For GeO2 (Pa-3), which pressure brings the lattice parameter a to 4.647 Å, within 0.003 Å? We calculate it with PBEsol, using the unnamed plane-wave code. Any run has to use one of 0, 3, 6 and 12 GPa. Settings in between are not available.

The first run, at 0 GPa, gives 4.711 Å.
We are too high at the moment. We know that pressure usually shortens the lattice parameters. That points to 3 GPa, which gives 4.693 Å.
Fit a straight line to the last two results and the target lands at roughly 10.7 GPa. At 12 GPa, the nearest setting, we get 4.645 Å.
That is inside the tolerance. No further runs are needed.